Reaching a target minimum direct gap in In2SeS (single layer) by adjusting the biaxial strain in its plane

Using HSE06@PBE in GPAW 26.7.0, we look for the biaxial strain in its plane that brings the minimum direct gap of In2SeS (single layer) to 2.40 eV, with a tolerance of 0.03 eV. For the geometry, we relied on structures that had already been relaxed with PBEsol. The available settings are limited to -1.2, 0, +1.2 and +2.4 %.

Starting at 0 %, the result is 2.64 eV. That is too high, and a single run doesn't tell us which way to go, so a second run is made at +2.4 %. It gives 2.18 eV. A straight line through the last two runs reaches the target at about +1.3 %. The nearest setting available is +1.2 %, which gives 2.41 eV. That is within the tolerance, so the search ends here.

The table below lists all the runs described above, in the order in which they were made.

```json
[
  {"strain (%)": 0, "minimum direct gap (eV)": 2.64},
  {"strain (%)": 2.4, "minimum direct gap (eV)": 2.18},
  {"strain (%)": 1.2, "minimum direct gap (eV)": 2.41}
]
```